Biaxial strain in its plane and the electron affinity of Sb2Te2S (single layer)

This section determines the biaxial strain in its plane at which Sb2Te2S (single layer) has an electron affinity of 4.246 eV, within 0.020 eV, using PBE in GPAW. Structural relaxation preceded the calculations and was done with r2SCAN. Only the following settings are available for the runs: -2.4, -1.2, 0, +1.2 and +2.4 %.

The first run, at 0 %, gives 4.151 eV. The result falls short of the target. To find which way to move, a second run is made at −2.4 %, with 3.878 eV. A straight line through the last two runs reaches the target at about +0.8 %. The nearest available setting is +1.2 %, which gives 4.259 eV. The target of 4.246 eV is met within the tolerance, and no further runs are needed.

In the table that follows, each run is given in the order in which it was performed.

\begin{tabular}{lr}
\hline
strain (\%) & electron affinity (eV) \\
\hline
0 & 4.151 \\
-2.4 & 3.878 \\
1.2 & 4.259 \\
\hline
\end{tabular}